# Adjustment of biaxial strain in the (001) plane to reach a target volume per atom in Ge2SnSe3 (Cm)

The aim is to determine at which biaxial strain in the (001) plane the volume per atom of Ge2SnSe3 (Cm) reaches 25.10 Å³, within 0.04 Å³. This is addressed with calculations at the PBE level in GPAW 26.7.0. Calculations are available only at -1.6, -0.8, 0, +0.8 and +1.6 %.

A first calculation at 0 % yields 25.44 Å³. Stretching a crystal usually gives it more volume, as is known. As the value so far is too high, the search continues with -0.8 %, which produces 25.28 Å³.

On a linear estimate from the last two points, the target would be met at about -1.70 %. A run at -1.6 %, the nearest setting available, gives 25.10 Å³. This lies within the tolerance, and no further runs are required.